A target elastic constant C12 among crystals of two elements

The target is an elastic constant C12 of 35.54 GPa, with a tolerance of 6.00 GPa, and the candidates are 14 crystals of two elements. Their elastic constant C12 is calculated one by one with rSCAN in GPAW 26.7.0.

Earlier calculations provide the mean nearest-neighbour distance of each candidate, and the table below summarises them.

```
candidate,structure,mean nearest-neighbour distance (Å)
BaS,rock salt,3.22
AgCl,zinc blende,2.59
PbSe,rock salt,3.09
LaZn,CsCl type,3.25
BaCl2,fluorite,3.18
TlI,rock salt,3.52
BaTe,rock salt,3.54
AlAs,zinc blende,2.46
AlN,rock salt,2.02
AlNi,CsCl type,2.48
InAs,zinc blende,2.64
RbI,rock salt,3.70
BaO,rock salt,2.78
TlCl,rock salt,3.20
```

The choice was guided by a trend seen in earlier results for crystals of two elements, namely that a larger mean nearest-neighbour distance mostly comes with a lower elastic constant C12. The first calculation is made for BaTe and gives 9.17 GPa. The value falls short of the target, and the search therefore moves to a smaller mean nearest-neighbour distance. For LaZn, with a mean nearest-neighbour distance of 3.25 Å, the result is 37.30 GPa. The result agrees with the target of 35.54 GPa within the tolerance, and the search among the crystals ends here.